The biaxial strain in the (001) plane at which the mean nearest-neighbour distance of NiAs2 (Pnnm) reaches 2.3815 Å, within 0.0020 Å, is determined from r2SCAN+rVV10 calculations performed with VASP. Calculations were restricted to 0, +0.75, +1.5 and +2.25 %.

An initial run at 0 % yields 2.3398 Å. +0.75 % was tried next, because the value so far was too low and stretching a crystal usually moves its atoms apart. It gave 2.3527 Å. From a straight line through the two most recent results, the target is expected at about +2.42 %. At +2.25 %, the nearest available setting, 2.3810 Å is obtained. The result falls within the tolerance, and the search was terminated at this point.